### A wanted formation energy among crystals of space group R-3m

Here 10 crystals of space group R-3m are searched for a formation energy of -0.68 eV/atom, within 0.05 eV/atom. PBEsol runs in VASP 6.6.1 take them one after another.

Candidates with their known mean atomic mass:

| candidate | mean atomic mass (u) |
|---|---|
| Hf4TaC5 | 95 |
| Rb2LiInCl6 | 51 |
| Cd2TeS | 96 |
| Sb2TeSe | 113 |
| GdIr3 | 183 |
| Mg2Mn3AlSe8 | 62 |
| Ti4MoN5 | 36 |
| Sc2GeSe | 60 |
| Cs2MgS2O6 | 41 |
| ZrTaW2N4 | 87 |

In earlier results on crystals of space group R-3m, mean atomic masses and formation energies mostly rise together: a higher mean atomic mass, a higher formation energy. That guides the choice.

First up: GdIr3. Result: -0.55 eV/atom.

To bring the value down, the next candidate has a lower mean atomic mass: Sb2TeSe (113 u). It returns -0.04 eV/atom.

Against the tendency, Sb2TeSe landed further from the target. Clearly mean atomic mass alone does not decide. To bring the value down, the next candidate has a lower mean atomic mass: Mg2Mn3AlSe8 (62 u). It returns -0.66 eV/atom.

That matches -0.68 eV/atom within the tolerance, so this is the crystal.